The question was at which biaxial strain in the (010) plane the mean nearest-neighbour distance of TaVO5 (Pmn2_1) reached 1.8099 Å, within 0.0010 Å. It was answered with WC calculations in SIESTA. Runs were available for -0.8, 0, +0.8 and +1.6 %, and only for these.

The run at 0 % came first and yielded 1.7915 Å. It is known that stretching a crystal usually moves its atoms apart. With the value too low, +0.8 % was chosen next and gave 1.8006 Å. Taking a straight line through the previous two runs, the target lay at about +1.62 %. +1.6 % was the nearest setting available and gave 1.8102 Å. This lay close enough to 1.8099 Å, and the search was ended after three runs.

The runs described above are listed below in the order in which they were carried out.

```
strain (%)  mean nearest-neighbour distance (Å)
0                                        1.7915
0.8                                      1.8006
1.6                                      1.8102
```